### Searching crystals that contain chromium for a target maximum zone-centre phonon frequency without LO shift

Which of 13 crystals that contain chromium has a maximum zone-centre phonon frequency without LO shift of 247.94 cm⁻¹, to within 20.00 cm⁻¹? Calculations with rVV10 in the unnamed plane-wave code, one candidate at a time, answer this. The table below lists the mean nearest-neighbour distance for each candidate, taken from earlier calculations.

| candidate | mean nearest-neighbour distance (Å) |
|---|---|
| CrSBr (Pmmn) | 2.451 |
| CrI3 (R-3) | 2.753 |
| CrO2 (R3m) | 1.918 |
| Cr2SiGeS6 (R3) | 2.272 |
| CrCl3 (P3_212) | 2.366 |
| Cr2SiGeSe6 (R3) | 2.412 |
| CrS2 (P-3m1) | 2.370 |
| Cr2SiGeTe6 (R3) | 2.597 |
| CrSe2 (P-3m1) | 2.514 |
| CrBr3 (R-3) | 2.531 |
| CrMo3Se4S4 (P3m1) | 2.466 |
| CrBN2 (P-6m2) | 1.668 |
| CrCl3 (R-3) | 2.365 |

Previous results for crystals that contain chromium point to a trend: a larger mean nearest-neighbour distance mostly comes with a lower maximum zone-centre phonon frequency without LO shift. The search follows this trend.

A first calculation, for Cr2SiGeSe6, yields a maximum zone-centre phonon frequency without LO shift of 428.78 cm⁻¹. Since the value is too high, a crystal with a larger mean nearest-neighbour distance comes next. That is Cr2SiGeTe6, at 2.597 Å, and it yields 381.36 cm⁻¹. The result is too high. Choosing a larger mean nearest-neighbour distance, we take CrI3, whose mean nearest-neighbour distance is 2.753 Å, and get 235.81 cm⁻¹. That makes this the crystal we were after, and the search is complete.